We search for the biaxial strain in the (0001) plane that brings the effective electron mass of WMoSe4 (P-6m2) to 0.50 mₑ ± 0.01 mₑ, using GLLB-SC in GPAW. Before these calculations, the structures were relaxed with PBE+D3(BJ). Calculations are available only at -1, 0, +1 and +2 %.

A first calculation at -1 % returns 0.47 mₑ. Since the first run, at the extreme setting, came out too low, the search can only move in one direction. 0 % comes next and gives 0.50 mₑ. With the result this close to 0.50 mₑ, within the tolerance, no further runs are needed. The search took two runs.